Finding the strain along [0001] under uniaxial stress that gives InP (wurtzite) a wanted density

For InP (wurtzite), we look for the strain along [0001] under uniaxial stress that brings the density to 4.71 g/cm³, within 0.01 g/cm³. Each setting is calculated with PBEsol, using VASP. Only the following settings can be run: 0, +1.2, +2.4 and +3.6 %.

The first run, at 0 %, gives 4.77 g/cm³.

So far the result is too high. From physics we know that stretching a crystal usually lowers its density. Following that, the next run is at +1.2 %, which gives 4.74 g/cm³.

A linear estimate through the two latest runs points to about +2.4 %. Taking the nearest setting, +2.4 %, we obtain 4.70 g/cm³.

That is close enough to the target 4.71 g/cm³, and the search ends after three runs.